One candidate at a time, calculations with SCAN in VASP 6.6.1 determine the minimum direct gap until one of 10 crystals of space group Pbam gives 1.949 eV within 0.100 eV. The geometries rest on a prior relaxation with r2SCAN, a different method from the one used for the values.

The candidates and their known mean atomic masses are as follows.

| candidate | mean atomic mass (u) |
|---|---|
| Ba2PbO4 | 78.0 |
| Nb2Se5 | 83.0 |
| Ca2HfO4 | 46.1 |
| Ca2PbO4 | 50.2 |
| Nb2O5 | 38.0 |
| Ca2GeO4 | 31.0 |
| Ta2O5 | 63.1 |
| Nb2S5 | 49.4 |
| Ca2SnO4 | 37.6 |
| Sr2PbO4 | 63.8 |

The search relies on a trend from earlier results for crystals of space group Pbam: where the mean atomic mass is higher, the minimum direct gap is mostly smaller. Ca2SnO4 comes first and gives 3.389 eV. The value is too high, so Ta2O5, with a higher mean atomic mass of 63.1 u, comes next and gives 3.417 eV. Ta2O5 moves the result away from the target, which shows that the mean atomic mass alone does not decide the outcome. Since the value lies above the target, the search picks Nb2Se5, whose mean atomic mass of 83.0 u is higher. It gives 0.316 eV. By a linear estimate, the target corresponds to a mean atomic mass of about 72.5 u. Of the candidates left, Ba2PbO4 with 78.0 u comes closest and returns 1.938 eV. The crystal therefore fits the target, which ends the search.